## Finding the share of Mo replaced by Cr that gives WMoN2 (R3) a chosen volume per atom

Calculations with PET-OMat-S in UPET 0.3.1 are used to find out at which share of Mo replaced by Cr the volume per atom of WMoN2 (R3) equals 10.133 Å³, within 0.040 Å³. Only the following settings are available for runs: 0, 33.3, 66.7 and 100 %.

Starting at 66.7 %, we find 9.543 Å³.

The value is below the target. With only one run we do not yet know the direction, so we try 33.3 % and obtain 9.839 Å³.

From a straight line through the last two points we estimate 0 %. The closest setting available is 0 %, giving 10.115 Å³.

The result at 0 %, 10.115 Å³, is close enough to 10.133 Å³, and we stop after three runs.